The task is to bring the volume per atom of Mg3Sc2Al3InO12 (Cm) to 11.081 Å³, within 0.009 Å³, by changing the biaxial strain in the (001) plane. Each run is an r2SCAN calculation in VASP 6.6.1. We can only run the calculation at 0, +0.5, +1 and +1.5 %. No other settings are available.

The first run, at 0 %, gives 10.901 Å³. So far the result is too low. Because stretching a crystal usually gives it more volume, the next setting is +0.5 %. It gives 10.962 Å³. We draw a straight line through the last two results. It meets the target near +1.48 %. We run at +1.5 %, the closest setting, and get 11.086 Å³. This meets the target. The search is over after three runs.